Adjustment of biaxial strain in the (100) plane to reach the required density of Ti2SiGe (C2/m)

Objective: find the biaxial strain in the (100) plane at which the density of Ti2SiGe (C2/m) reaches 5.390 g/cm³, within 0.005 g/cm³. Method: r2SCAN calculations in VASP. Runs are available only at the following settings: -1, -0.5, 0, +0.5 and +1 %.

Run 1 at 0 %: 5.338 g/cm³.
The current value is too low. Since stretching a crystal usually lowers its density, the next run uses -0.5 %. It gives 5.366 g/cm³.
By a linear estimate, the target lies at about -0.93 %. Running at the nearest available setting, -1 %, gives 5.393 g/cm³.
The target of 5.390 g/cm³ is met within tolerance, and the search stops here.